Using GFN1-xTB in tblite 0.8.0, I calculate the maximum zone-centre phonon frequency without LO shift of 10 crystals of space group C2/m one at a time until one reaches 476.25 cm⁻¹ within 10.00 cm⁻¹. For every candidate, the mean atomic mass is known in advance and given below.

| candidate | mean atomic mass (u) |
|---|---|
| Ge3Sn | 84 |
| Ti2NbMoS8 | 45 |
| HfTi3C4 | 46 |
| ZnGa4CdO8 | 42 |
| NaAg4Br5 | 85 |
| LiAg3I4 | 105 |
| ZrTi5N6 | 35 |
| Ge4C | 61 |
| HfV3C4 | 47 |
| Si5Sn | 43 |

Earlier results for crystals of space group C2/m show that those with a higher mean atomic mass mostly have a smaller value of maximum zone-centre phonon frequency without LO shift. I use this to choose the next candidate.

For Ti2NbMoS8, the first candidate, the maximum zone-centre phonon frequency without LO shift comes out as 337.71 cm⁻¹.

Too low, so I move to a lower mean atomic mass and pick ZrTi5N6 (35 u). The result is 475.95 cm⁻¹.

This crystal meets the target, and I end the search.